We want the biaxial strain in its plane that brings the mean nearest-neighbour distance of Pt3Te2SeS3 (single layer) to 2.5106 Å, with a tolerance of 0.0020 Å. To find it, we run calculations with PBE in CP2K at several settings. Keep in mind that results can be obtained for -1, 0, +1 and +2 % only, so those are the settings we can check.

The first run, at 0 %, gives 2.5156 Å.

With the result too high, we use a piece of physics: stretching a crystal usually moves its atoms apart. That puts the next setting at -1 %, and the calculation gives 2.5070 Å.

The target of 2.5106 Å lies between the results for -1 % and 0 %, which are neighbours among the available settings, but neither result is within the tolerance. The closest is -1 %, with 2.5070 Å. A straight line between the two results would reach the target at about -0.6 %.